Using CHGNet 0.3.0+D3(BJ) in the chgnet package, we calculate the density of 10 crystals that contain molybdenum one at a time until we find one that reaches 6.9 g/cm³ within 0.1 g/cm³. As a guide, the following table gives the known mean atomic mass of each candidate.

| candidate | mean atomic mass (u) |
|---|---|
| MoS2 (P6_3/mmc) | 53 |
| MoSeS (P-3m1) | 69 |
| WMoSe2S2 (P3m1) | 84 |
| WMo3Se8 (Pmm2) | 92 |
| MoTeSe (P6_3mc) | 101 |
| WMoSe2S2 (P-6m2) | 84 |
| Mo4Se7S (Pm) | 81 |
| MoSeS (Pm) | 69 |
| Mo2Se3S (P3m1) | 77 |
| Ta2Mo2O11 (R-3m) | 49 |

Our choice is guided by earlier results for crystals that contain molybdenum, in which a higher mean atomic mass mostly went along with a higher density.

1. We start with Mo2Se3S, whose density comes out as 6.7 g/cm³.
2. Since the value is too low, the search turns to a higher mean atomic mass, choosing Mo4Se7S (81 u). It gives 6.9 g/cm³.

With this result inside the tolerance, we have found the crystal we were looking for.